At which biaxial strain in the (100) plane does the volume per atom of Ba2LaRuO6 (P-1) come to 15.84 Å³, within 0.01 Å³? I used r2SCAN calculations in the unnamed plane-wave code to find out. I can only run the calculation at the following settings: -0.5, 0, +0.5 and +1 %.

A first calculation at 0 % gives 15.69 Å³. So far the value is too low. Since stretching a crystal usually gives it more volume, I moved to +0.5 %, which gives 15.76 Å³. A straight line through the last two runs reaches the target at about +1.07 %. The nearest setting available is +1 %, which gives 15.84 Å³. I accepted this value, since it lies within the tolerance, and made no further runs.